**Screening crystals of space group Pmn2_1 by minimum optical phonon frequency**

This search goes through 11 crystals of space group Pmn2_1 to find one with a minimum optical phonon frequency of 44 cm⁻¹, within 4 cm⁻¹. Candidates are calculated one by one with PBEsol, using VASP 6.6.1.

Before choosing, we collect what is already known. Earlier calculations provide the volume per atom for each candidate:

| candidate | volume per atom (Å³) |
|---|---|
| InBAsP | 18.666 |
| InHO2 | 9.927 |
| Li3VO4 | 10.502 |
| Ga2AsCl | 26.002 |
| NiPdSi2 | 13.258 |
| TiWO4 | 10.756 |
| GaHO2 | 7.834 |
| GaBSbN | 14.655 |
| SiCN2 | 8.941 |
| AlCuTe2 | 27.060 |
| AlHO2 | 6.990 |

For crystals of space group Pmn2_1, earlier results give a useful rule: when the volume per atom is larger, the minimum optical phonon frequency is mostly lower. The choice below follows this rule.

The first calculation is for SiCN2 and gives 155 cm⁻¹. Too high. Following the rule of thumb, we pick InBAsP, with a larger volume per atom of 18.666 Å³. The result is 50 cm⁻¹. This is too high, so the next candidate should have a larger volume per atom. We take Ga2AsCl, whose volume per atom is 26.002 Å³. It gives 46 cm⁻¹. So the answer is Ga2AsCl, with 46 cm⁻¹, found after three runs.